Which of the crystals that contain selenium reaches the wanted minimum direct gap

The aim is to find, among 11 crystals that contain selenium, one with a minimum direct gap of 1.021 eV, within 0.070 eV. Candidates are calculated one after another with WC in Quantum ESPRESSO. The structures were relaxed with a different method, PBEsol, before these calculations.

For each candidate, the mean atomic mass is already available:

```
candidate    structure  mean atomic mass (u)
Zn2SeS             R3m                 60.45
AlCuSe2          I-42d                 62.12
LaCuSeO         P4/nmm                 74.36
Pb5Se2S3          R-3m                129.01
MgZnSe2            R3m                 61.91
Zn4TeSe2S        P-42m                 72.39
Zn2SeS           P-4m2                 60.45
Na4Mg2SeS3        Fmm2                 31.57
BaMo2Se2O11     Cmc2_1                 41.45
NaMg2AlSe4       I-42m                 51.81
Ba2YInSe5       Cmc2_1                 97.03
```

Previous results for crystals that contain selenium suggest a link: a higher mean atomic mass mostly comes with a smaller minimum direct gap. The choice of candidates follows this.

The first candidate is Pb5Se2S3. Its minimum direct gap comes out as 0.167 eV.

Since the value is too low, Ba2YInSe5 is chosen next for its lower mean atomic mass, 97.03 u. It gives 1.038 eV.

The result meets the target value 1.021 eV. This crystal is the one sought, found after two runs.